# Locating a chosen minimum direct gap among crystals that contain molybdenum

Among 13 crystals that contain molybdenum, we look for one whose minimum direct gap comes to 1.25 eV, allowing 0.07 eV. The minimum direct gap is obtained with r2SCAN+rVV10 in VASP, candidate by candidate. The crystal structures had been relaxed beforehand with rev-vdW-DF2.

For every candidate the mean atomic mass is known in advance. The values are given below.

| candidate | structure | mean atomic mass (u) |
|---|---|---|
| WMoO6 | Pmc2_1 | 47 |
| WMo3Te6Se2 | Pm | 116 |
| WMoO4 | P-6m2 | 57 |
| WMo3Se8 | Pmm2 | 92 |
| WMoTe2Se2 | P-6m2 | 115 |
| Mo2Te3Se | Imm2 | 109 |
| MoO3 | P2_1/m | 36 |
| WMoTe3S | Pmc2_1 | 116 |
| W2Mo2Te5Se3 | P3m1 | 120 |
| WMo3Se8 | Imm2 | 92 |
| Mo4TeSe4S3 | P3m1 | 77 |
| WMo3Te6Se2 | Cm | 116 |
| W3MoTe4Se4 | Pm | 123 |

Within crystals that contain molybdenum, earlier results show the minimum direct gap mostly falling as the mean atomic mass rises, so that a higher mean atomic mass points to a smaller minimum direct gap. This guides the selection.

Calculated first, MoO3 has a minimum direct gap of 2.98 eV. The result lies above the target. The next candidate therefore has a higher mean atomic mass, namely Mo2Te3Se at 109 u, and gives 0.92 eV. With the last value too low, WMo3Se8 (Pmm2) is taken next, as its mean atomic mass (92 u) is lower. The calculation yields 1.23 eV. The crystal sought is therefore this one, found within the tolerance of the target after three runs.